## Selecting a crystal with a set ionisation energy from films that contain phosphorus

Task: find which of 12 films that contain phosphorus has an ionisation energy of 5.37 eV, within 0.06 eV. The ionisation energy is calculated for one candidate at a time with HSE06@PBE in GPAW 26.7.0. All calculations use structures relaxed earlier with PBEsol.

The band gap of every candidate is known from earlier calculations and is listed below.

```
candidate            crystal structure                    film  band gap (eV)
Ta3P3S2O13(100)                      –  10 Å, S at the surface          2.819
GaP(110)                   zinc blende                  13.5 Å          1.598
Al2InAs2P(100)                   I-4m2                   8.1 Å          1.658
Al4GaP5(100)                       I-4                   4.3 Å          1.271
AlGa5P6(010)                        Cm                  11.5 Å          1.763
Mg3P2(11-20)                     P-3m1                   8.3 Å          1.618
Al3In2P5(100)                     Imm2                   4.0 Å          2.806
AlGaInP3(11-20)                   P3m1                   4.0 Å          2.690
Al2Ga4SbAsP4(11-20)                  –  8 Å, As at the surface          1.582
Al3AsP2(11-20)                    P3m1                   3.9 Å          2.901
Al2AsP(11-20)                      R3m                   9.9 Å          1.502
NaLaCd4P4(100)                    P2/m                  14.0 Å          1.629
```

For films that contain phosphorus, the ionisation energy is mostly higher where the band gap is larger, according to earlier results. The next candidate is chosen on this basis. Starting with NaLaCd4P4(100), the result is 4.58 eV. To raise the result, AlGaInP3(11-20) is tried, with a larger band gap of 2.690 eV. It gives 6.11 eV. To lower the result, AlGa5P6(010) is tried, with a smaller band gap of 1.763 eV. It gives 5.84 eV. Too high. A candidate with a smaller band gap is next, Al2InAs2P(100) (1.658 eV), which gives 5.56 eV. The search ended without a match. Based on the results so far and the search rule, the wanted crystal should have a band gap between 1.629 eV and 1.658 eV, but no untried candidate falls in that range. The closest result was that of Al2InAs2P(100), at 5.56 eV.